On the pressure required for a chosen mean nearest-neighbour distance in In2AsP (P-4m2)

Using GPAW at the PBEsol level, we search for the pressure at which In2AsP (P-4m2) attains a mean nearest-neighbour distance of 2.551 Å, to within 0.003 Å. The settings considered here are limited to 0, 0.5, 1 and 2 GPa.

The first calculation, at 0 GPa, gives 2.572 Å. The present value is too high. Because pressure usually brings the atoms closer together, the appropriate next setting is 0.5 GPa, and this yields 2.565 Å.

The last step moved in the right direction but not far enough, so the next run is at 1 GPa, further along. It gives 2.559 Å. A linear estimate from the two latest runs gives approximately 1.67 GPa. Running at the nearest available setting, 2 GPa, yields 2.546 Å. The search terminates without success. The settings 1 GPa and 2 GPa, which are neighbours in the available range, bracket 2.551 Å without either meeting the tolerance. Of these, 2 GPa comes closest, with 2.546 Å, and linear interpolation suggests approximately 1.62 GPa.

A chronological summary of all runs discussed above is provided in the table that follows.

```
pressure (GPa)  mean nearest-neighbour distance (Å)
0                                             2.572
0.5                                           2.565
1                                             2.559
2                                             2.546
```